**Which of the crystals that contain oxygen reaches a target Young's modulus**

Among 10 crystals that contain oxygen, we look for a Young's modulus of 117 GPa within 6 GPa, computing each candidate with MACE-MPA-0 in MACE 0.3.16.

The table below lists the formation energy of each candidate from earlier calculations.

\begin{tabular}{lrr}
\hline
candidate & structure & formation energy (eV/atom) \\
\hline
LaYSc2O6 & P-6m2 & -3.6497 \\
LuScAl2O6 & P4/mmm & -3.1558 \\
Mg3Zn2O5 & R-3m & -2.2745 \\
Lu2Zr2O7 & Fd-3m & -3.5731 \\
Y3Sc2In3O12 & R3 & -2.9266 \\
Zn2Cd2GeSn3O12 & R3 & -1.6138 \\
Sr2LaIrO6 & R-3 & -2.4428 \\
Na2ZnSiO4 & C222\_1 & -2.2721 \\
TiTaPb2O6 & P4/mmm & -2.3609 \\
Li3AlGa2O6 & P31m & -2.2042 \\
\hline
\end{tabular}

Among crystals that contain oxygen, a higher formation energy has mostly gone together with a lower Young's modulus in earlier results, and the search makes use of this. Candidate one is Mg3Zn2O5, which yields 208 GPa. This is too high, so we take a crystal with a higher formation energy next: Zn2Cd2GeSn3O12, whose formation energy is −1.6138 eV/atom. It gives 69 GPa. The result lies below the target. We move to a lower formation energy and choose Li3AlGa2O6 (−2.2042 eV/atom), which yields 113 GPa. The value meets the target of 117 GPa within the tolerance, so this crystal is the one we want.